Using PET-MAD-S 1.6 in UPET 0.3.1, we calculate the substitution energy of 11 tungsten-doped crystals that contain carbon one at a time until we find one at 2.71 eV, within 0.09 eV.

We start from the distance to the site's neighbours of each candidate, which earlier calculations provide:

| candidate | crystal structure | defect | mean distance to neighbours (Å) |
|---|---|---|---|
| Ti6Ga2C | P4/mmm | W-doped, cell of 36 atoms | 2.821 |
| HfTi2CN2 | P3m1 | W-doped, cell of 24 atoms | 2.215 |
| Hf3TiAl2C2 | P3m1 | W-doped, cell of 32 atoms | 2.126 |
| Ta3NbC4 | Pm-3m | W-doped, cell of 32 atoms | 2.204 |
| Ta2C | CdI2 type | W-doped, cell of 27 atoms | 2.161 |
| TaNbC2 | R-3m | W-doped, cell of 28 atoms | 2.206 |
| HfMoCN | P-6 | W-doped, cell of 36 atoms | 2.144 |
| Hf2Ta2CN3 | P-6m2 | W-doped, cell of 32 atoms | 2.275 |
| HfC | rock salt | W-doped, cell of 32 atoms | 2.239 |
| TaNbCN | R-3m | W-doped, cell of 32 atoms | 2.206 |
| TaNb2CN2 | P3m1 | W-doped, cell of 24 atoms | 2.180 |

For tungsten-doped crystals that contain carbon, previous results suggest that the distance to the site's neighbours and the substitution energy tend to rise together: a larger distance to the site's neighbours mostly means a higher substitution energy. The search makes use of this.

The search begins with W-doped TaNb2CN2, with a substitution energy of 1.76 eV.

The target lies higher, so we went to a crystal with a larger distance to the site's neighbours: W-doped Hf2Ta2CN3, at 2.275 Å, which gives 3.38 eV.

A straight line through the last two results puts the target at a distance to the site's neighbours of about 2.236 Å. Of the remaining candidates, W-doped HfC (2.239 Å) comes nearest, and it gives 2.03 eV.

After three runs, we stop here without a suitable crystal. To meet the target of 2.71 eV, the distance to the site's neighbours should lie between 2.239 Å and 2.275 Å, as both our results and the search rule indicate. No remaining candidate has distance to the site's neighbours in that interval. The closest we came was W-doped Hf2Ta2CN3, with 3.38 eV.